Which of 12 crystals that contain phosphorus has a density of 8.1 g/cm³, within 0.2 g/cm³? The density is calculated with OFR2 in VASP 6.6.1, one candidate at a time. Candidates listed with their known mean atomic mass:

| candidate | structure | mean atomic mass (u) |
|---|---|---|
| B2PN | Pmn2_1 | 16.7 |
| CsMg4As2P | P4/mmm | 51.4 |
| Ba2Cu2AsP | P-6m2 | 84.6 |
| Be2SiGeAs2P2 | P1 | 41.3 |
| NaMg4As2P | P4/mmm | 37.6 |
| Mo2AsP | Pmm2 | 74.4 |
| CsNa2P | Heusler | 52.5 |
| Be2SiGeP4 | I-4 | 30.3 |
| AlCdPS | R3m | 50.6 |
| Mo3PC2 | R32 | 57.1 |
| AlP | zinc blende | 29.0 |
| AlP | NiAs type | 29.0 |

Within crystals that contain phosphorus, earlier data link a higher mean atomic mass with a higher density in most cases. This guides the choice, and the rule is not applied beyond crystals that contain phosphorus.

First candidate: B2PN, giving 3.2 g/cm³. Too low: the search moves to a higher mean atomic mass, choosing Mo2AsP (74.4 u). The result is 8.1 g/cm³. This crystal is the one that was looked for. No further candidates are checked.